Search over the share of S replaced by O for Zn2AlAgS4 (I-42m), target maximum zone-centre vibration frequency 672.89 cm⁻¹, tolerance 10.00 cm⁻¹. Method PBEsol, program unnamed. The calculations can be done at 0, 25, 50, 75 and 100 % and at no other settings.

Run 1, at 100 %, gives 714.91 cm⁻¹.

The starting setting was the end of the available range, and its value was too high. The search can move in one direction only. Next: 75 %, giving 709.34 cm⁻¹.

Not yet far enough. Continuing in the same direction to 25 % gives 669.95 cm⁻¹.

That meets the target 672.89 cm⁻¹ within tolerance. Search stopped after three runs.

For exactly 672.89 cm⁻¹, interpolation gives about 28.7 %.